For BaMgC2O6 (R-3c), the question is which pressure brings the minimum direct gap to 4.25 eV within 0.02 eV. Calculations with PBE in Quantum ESPRESSO 7.5 were used to find out. Only a fixed set of settings was available for the calculations, namely 0, 4, 8, 12 and 16 GPa, so the answer has to be one of these.

The first run, at 0 GPa, gives 4.53 eV. The first run used the setting at one end of the available range, and the value it gave was too high. This meant that only the settings on one side of it were left to try, so the next run used 8 GPa, which gave 4.32 eV. The last two runs, joined by a straight line, point to about 10.7 GPa. At 12 GPa, the closest setting to that, the value is 4.24 eV. Since this is within the tolerance, the search stopped at this point, having taken three runs.

The table below lists all of the runs described above, in the order in which they were carried out.

```
pressure (GPa)  minimum direct gap (eV)
0                                  4.53
8                                  4.32
12                                 4.24
```